### The lattice parameter a of HgTe (zinc blende) as a function of share of Te replaced by Se: locating the target

For HgTe (zinc blende), we are looking for the share of Te replaced by Se that gives a lattice parameter a of 6.4237 Å within 0.0200 Å. Each run is a PBEsol calculation in Quantum ESPRESSO. Only 0, 25, 50, 75 and 100 % are open to us as settings for the runs.

At 75 %, the starting point, the result is 6.2372 Å.

That is too low, and one run doesn't tell us which way to go, so we tried 100 % next. It gives 6.1374 Å.

Drawing a straight line through the last two results puts the target near 28 %. We ran the closest available setting, 25 %, and got 6.4313 Å.

We are now within the tolerance of the target, so no further runs are needed. In total the search took three runs.

For reference, the full set of runs follows in the order they were carried out.

\begin{tabular}{lr}
\hline
share replaced (\%) & a (Å) \\
\hline
75 & 6.2372 \\
100 & 6.1374 \\
25 & 6.4313 \\
\hline
\end{tabular}